### Selecting one of the crystals of space group P2 that contain sulfur by its band gap

Aim: to find which of 10 crystals of space group P2 that contain sulfur has a band gap of 0.41 eV, within 0.06 eV. The band gap is calculated with PBE in GPAW, one candidate at a time.

The table below lists the formation energy of each candidate, taken from earlier calculations.

```
candidate     formation energy (eV/atom)
TaCu2AgTe2S2                       -0.44
SiGeTeS3                           -0.35
HfSiGeS6                           -0.54
WSiGeS6                            -0.21
ZrSiGeS6                           -0.56
TiSiS4                             -0.69
AlGaCdS4                           -0.84
SiSnS4                             -0.40
CdHgTeS                            -0.28
SiGePbS6                           -0.13
```

Among crystals of space group P2 that contain sulfur, earlier calculations indicate that a higher formation energy usually goes with a smaller band gap, and the search is guided accordingly. The search starts with SiSnS4, which gives 1.54 eV. The result exceeds the target. The next candidate therefore has a higher formation energy: SiGePbS6 (-0.13 eV/atom), which gives 0.26 eV. A straight line through the last two results puts the target at a formation energy of about -0.16 eV/atom. Of the remaining candidates, WSiGeS6 (-0.21 eV/atom) comes nearest, and it gives 0.33 eV. Joining the two latest results by a straight line places the target near a formation energy of -0.30 eV/atom. CdHgTeS, with -0.28 eV/atom, is the nearest remaining candidate and yields 0.44 eV. That identifies the crystal in question, and the search stops here.